## On the pressure required for a given minimum direct gap of NaCNO (R3m)

The question considered here is which pressure gives NaCNO (R3m) a minimum direct gap of 5.284 eV, to within 0.010 eV. It is answered with r2SCAN calculations carried out in VASP 6.6.1. The set of settings at which calculations were possible is limited to 0, 2.5, 5 and 7.5 GPa.

The search begins at 0 GPa, where the value obtained is 5.182 eV.

A value that is too low at an extreme setting leaves only one direction open. Accordingly, 2.5 GPa was examined next, and it gave 5.281 eV. Since this agrees with the target of 5.284 eV to within the tolerance, the search concludes after two runs.